The task is to find, among 9 crystals that contain sulfur, one whose effective electron mass equals 0.230 mₑ within 0.002 mₑ. Calculations with PW91 in SIESTA are done one candidate at a time. The geometries were not relaxed with the same method. They had been relaxed with r2SCAN in advance.

The band gap of each candidate is known from earlier calculations. The values are listed below.

```
candidate           band gap (eV)
Mg3Zn2HgSe2S4 (Cm)           1.50
Mg5HgSe2S4 (Cm)              1.80
ZrHfSn2S8 (C2/m)             0.30
AlGaS3 (Cc)                  2.29
HfSnS4 (Imma)                0.32
MgZn4HgSe2S4 (Cm)            1.21
Mg4ZnHgSe2S4 (Cm)            1.72
ZrHf3Sn4S16 (P2/m)           0.31
Mg4TeS3 (Pm)                 2.13
```

The choice is guided by a trend. For crystals that contain sulfur, those with a larger band gap mostly show a larger effective electron mass.

The search starts with Mg5HgSe2S4, which gives 0.224 mₑ. Too low. We move to a larger band gap and select Mg4TeS3, with 2.13 eV. There the value is 0.231 mₑ. The search is complete after two runs. This is the crystal sought.